It is to be determined which of 10 crystals of two elements reaches a maximum zone-centre phonon frequency without LO shift of 350.35 cm⁻¹, with a tolerance of 20.00 cm⁻¹. The calculations are run one candidate at a time in the unnamed code, with PBEsol.

The mean nearest-neighbour distance of each candidate, known from earlier calculations, is listed in the table below.

| candidate | structure | mean nearest-neighbour distance (Å) |
|---|---|---|
| AuPd2 | Immm | 2.78 |
| Al4Cu | Ccce | 2.44 |
| CdAu5 | F-43m | 2.86 |
| Cu2Ir | I4/mmm | 2.55 |
| LaAg2 | P6/mmm | 2.93 |
| TiO2 | Pbca | 1.87 |
| Ti3N2 | R-3m | 2.07 |
| MoC | zinc blende | 2.01 |
| Ta2Br | C2/m | 2.68 |
| CoW2 | fluorite | 2.47 |

Previous calculations on crystals of two elements mostly show a lower maximum zone-centre phonon frequency without LO shift for those with a larger mean nearest-neighbour distance. The search was guided accordingly.

The search is started with LaAg2. Its maximum zone-centre phonon frequency without LO shift is found to be 152.21 cm⁻¹.

Too low a value is found, so the search moves to a smaller mean nearest-neighbour distance. For Cu2Ir, with 2.55 Å, 243.88 cm⁻¹ is obtained.

Fitting a straight line to the last two results gives a mean nearest-neighbour distance of about 2.11 Å. So Ti3N2 is next, at 2.07 Å. Its result is 562.19 cm⁻¹.

The linear estimate from the last two results is a mean nearest-neighbour distance of about 2.39 Å. The remaining candidate nearest to that is Al4Cu, at 2.44 Å, and it gave 338.87 cm⁻¹.

The target of 350.35 cm⁻¹ is met within the tolerance, so this crystal is the one that was looked for.